The question is which of 12 crystals that contain tin has a density of states near the Fermi level of 0.421 states/eV per atom, within 0.090 states/eV per atom. We calculate the density of states near the Fermi level with PBE+D3 in GPAW, one candidate at a time. Before these calculations, the crystal structures had already been relaxed with PBEsol.

The table gives the mean atomic mass for each candidate, which we have already.

```
candidate    structure  mean atomic mass (u)
SnGeSiC           P3m1                    58
Cu2SnBi          P-6m2                   114
Cd4Sn3Pb         I-42m                   127
Si3Ge2SnC2        Amm2                    47
Cu2Ag3AuSn2       Amm2                   111
CeHgSn          P6_3mc                   153
CeCuSn          P6_3mc                   107
CdAuSn2          P-3m1                   137
Ag3Sn             Pmmn                   111
Cd2SnTeSe2       P-3m1                   105
Cu2Ag3AuSn2         Pm                   111
Li2AuSn          F-43m                    82
```

So for crystals that contain tin, the earlier results suggest a rule: when the mean atomic mass is higher, the density of states near the Fermi level is mostly higher too. We use that to pick candidates. Let's begin with Cd4Sn3Pb. Its density of states near the Fermi level is 0.563 states/eV per atom. Since that's too high, we look for a lower mean atomic mass. For Cu2SnBi the mean atomic mass is 114 u, and the result is 0.403 states/eV per atom. Since the result is within the tolerance of the target value, this is the crystal we wanted.